A worked search: matching a target effective hole mass among sheets that contain tin

Which of 13 sheets that contain tin has an effective hole mass of 0.8 mₑ, within 0.1 mₑ? We calculate the effective hole mass with PBE+D3(BJ) in GPAW, one candidate at a time. Here is the minimum direct gap for each candidate, as found in earlier calculations.

```
candidate	form	minimum direct gap (eV)
BaSnF4	single layer	4.45
PtSnSeS3	2 layers	1.11
Sn5Se7S3	single layer	0.85
ZnSnSe2	single layer	1.33
ZrSnSe3S	2 layers	0.87
Zr2PtSnS8	2 layers	1.15
ZrSnS4	single layer	0.92
TiSn2S6	single layer	0.94
Pt3SnS8	2 layers	1.18
HfSn2Se6	single layer	0.86
SnSe2	single layer	1.13
Sn2SeS3	single layer	1.16
Sn3PbO4	single layer	2.78
```

Among sheets that contain tin, earlier results show that the effective hole mass is mostly larger when the minimum direct gap is larger. This guides our choice of candidate.

We start with Sn3PbO4. The calculation gives 4.4 mₑ. Too high. The next candidate should have a smaller minimum direct gap, so we take Sn5Se7S3, at 0.85 eV, and get 0.3 mₑ. From a linear estimate through the last two points, the target lay near a minimum direct gap of 1.09 eV. The nearest candidate left was PtSnSeS3, with 1.11 eV. Its result was 0.8 mₑ. This crystal matches the target closely enough, and the search is complete.